For GaIn4Sb5 (Imm2), the share of Sb replaced by As that gives a lattice parameter c of 6.4105 Å, within 0.0200 Å, is sought with PBEsol calculations in GPAW 26.7.0. Available settings for runs: 0, 40, 60, 80 and 100 %, and none in between.

Starting at 40 % gives 6.2408 Å. That is too low, and one run does not show which way to go. A second run at 60 % gives 6.1584 Å.

The last step went the wrong way, so 0 %, on the other side, is next. It gives 6.4001 Å. That is close enough to 6.4105 Å, within tolerance, so no further run is made.

Every run described, listed in order:

```json
[
  {"share replaced (%)": 40, "c (Å)": 6.2408},
  {"share replaced (%)": 60, "c (Å)": 6.1584},
  {"share replaced (%)": 0, "c (Å)": 6.4001}
]
```